An effective electron mass to order: choosing from crystals of 5 elements

Which of 11 crystals of 5 elements has an effective electron mass of 0.275 mₑ, within 0.040 mₑ? I calculated the effective electron mass with PBE in GPAW, one candidate at a time. Earlier calculations already give the band gap of each candidate, and I have collected them in the table below.

```
candidate	structure	band gap (eV)
MgZnGeSnN4	P1	1.23
Li4NbBi2SbO12	Imm2	0.44
SrZrSnPbO6	Pm	2.39
Al2Ga2InAs4P	Cm	0.70
MgCdWMoO8	P2	2.61
LaScAlBiO6	R3	2.43
MgZnH4Se2O10	P-1	3.08
Cs2K2Ag2BiSb	Pm	0.93
KBe2BO3F2	R32	6.06
CsRbSn4Br5Cl5	P1	2.89
Cs2SnPbICl5	Pmmm	1.18
```

To pick the next candidate, I leaned on a pattern seen in earlier results for crystals of 5 elements: where the band gap is larger, the effective electron mass is mostly larger as well.

1. I started with KBe2BO3F2, which gives 0.647 mₑ.
2. That is too high, so next comes a crystal with a smaller band gap: MgZnH4Se2O10, with 3.08 eV. It gives 0.920 mₑ.
3. That step with MgZnH4Se2O10 took me further from the target, which shows that the band gap is not everything. The search goes on. Since the value is too high, I chose Cs2SnPbICl5, with a band gap of 1.18 eV, which is smaller. The result is 0.254 mₑ.

This is the crystal I was looking for, and the search ends after three runs.